The question is which of 10 crystals that contain lithium reaches an effective hole mass of 1.31 mₑ, with a tolerance of 0.07 mₑ. PBEsol calculations in CP2K test one candidate at a time. Geometries come from a prior relaxation with PBE. Earlier calculations give the band gap of each candidate, as listed below.

| candidate | structure | band gap (eV) |
|---|---|---|
| LiNb2HO6 | R3 | 3.02 |
| LiV2HO6 | R3 | 2.17 |
| BaSrLi8B4O12 | Cmmm | 3.89 |
| Li2GeSe3 | Cc | 1.49 |
| Li2VSbO6 | P4/m | 0.39 |
| LiTa2HO6 | R3 | 3.34 |
| KLiTaNbO6 | R3 | 2.56 |
| SrLi8MgB4O12 | P2/m | 4.41 |
| Li5In3O4 | Pm | 0.32 |
| Li8SnO6 | R-3 | 3.70 |

Earlier results for crystals that contain lithium link band gap and effective hole mass: where the band gap is larger, the effective hole mass is mostly larger. This rule guides the search.

First up is SrLi8MgB4O12, with a result of 5.42 mₑ. That lies above the target. Choosing a smaller band gap leads to Li2VSbO6, at 0.39 eV, which gives 1.66 mₑ. Too high, so the search moves to a smaller band gap. Li5In3O4, at 0.32 eV, gives 0.68 mₑ. The results and the rule behind the search point to a band gap between 0.32 eV and 0.39 eV, and none of the untried candidates lies within that range. Of the crystals computed in three runs, Li2VSbO6 came closest, at 1.66 mₑ.